## Target volume per atom for GaAlAs2 (Cm): search over share of As replaced by P

For GaAlAs2 (Cm), we look for the share of As replaced by P at which the volume per atom equals 22.676 Å³ to within 0.050 Å³. Each run uses GFN1-xTB in tblite. Calculations can be done at 0, 16.7, 66.7 and 83.3 % only, which sets the resolution of the answer.

We start at 83.3 % and obtain 21.992 Å³. Run one was made at the edge of the available settings. Its value was too low, which leaves settings on one side only. Setting 66.7 % comes next and gives 22.077 Å³. The last step went the right way but not far enough, so we continue to 0 %. It gives 22.822 Å³. A linear estimate from the last two runs puts the target near 13 %. We run at 16.7 %, the closest available setting, and obtain 22.574 Å³. Between the neighbouring settings 0 % and 16.7 %, the result passes 22.676 Å³, but neither setting lands within the tolerance. The best available is 16.7 %, which gives 22.574 Å³. Interpolating linearly between the two results gives an estimate of about 10 %.

Table of runs to date, in the order performed:

| share replaced (%) | volume per atom (Å³) |
|---|---|
| 83.3 | 21.992 |
| 66.7 | 22.077 |
| 0 | 22.822 |
| 16.7 | 22.574 |